The target is a bulk modulus of 46.89 GPa, with a tolerance of 6.00 GPa. The candidates are 12 crystals of three elements. The bulk modulus comes from PBE calculations in the unnamed plane-wave code, one crystal at a time. For each candidate, the volume per atom is known from earlier calculations. The values follow.

```
candidate         volume per atom (Å³)
ZrTiSi2 (Pmn2_1)                  16.4
MnHgS2 (P-4m2)                    24.2
Si2N2O (Cmc2_1)                   12.2
GaAlN2 (P3m1)                     11.2
Ti2MnIr (P4/mmm)                  14.0
Pd2SnBi (P-6m2)                   22.0
TaNb2C3 (P-6m2)                   11.6
Ta4As3P (C2)                      17.2
Zn2TeSe (R3m)                     26.5
Sc3GaN4 (I4/mmm)                  11.1
TiAl6Mo (C2/m)                    15.4
Y2BiSb (P4/mmm)                   30.8
```

Among crystals of three elements, those with a larger volume per atom mostly have a lower bulk modulus. The search uses this as a guide.

Starting with Ta4As3P gives 182.60 GPa. This is too high. A crystal with a larger volume per atom is next: Zn2TeSe, with 26.5 Å³. It gives 48.58 GPa. That is close enough to 46.89 GPa. This crystal is the one looked for.